Here we search 10 crystals that contain indium for one with a minimum direct gap of 2.123 eV, accepting a deviation of 0.090 eV. The calculations, made one candidate at a time, use HSE06 in VASP 6.6.1.

For each candidate, the volume per atom is known from earlier calculations and is shown below.

```
candidate,volume per atom (Å³)
AlGa2InAs4 (Amm2),24.127
InCdPS (R3m),25.621
GaIn6Sb7 (R3),34.090
KInO2 (R-3m),16.887
InCuSi2O6 (R3),9.722
InSb (wurtzite),35.035
In2S3 (R-3c),22.117
Al2InP3 (I-4m2),22.053
Sc2GaInN4 (P2/m),11.189
Al3Ga2InP6 (P3m1),21.224
```

Earlier results for crystals that contain indium show that those with a larger volume per atom mostly have a smaller minimum direct gap. We use this trend to guide our choice.

To begin with, we calculate Al3Ga2InP6 and find a minimum direct gap of 2.009 eV. This is too low, so we next choose a crystal with a smaller volume per atom: KInO2, whose volume per atom is 16.887 Å³. It gives 2.164 eV. This crystal therefore meets the target of 2.123 eV, and the search is complete. It took two runs.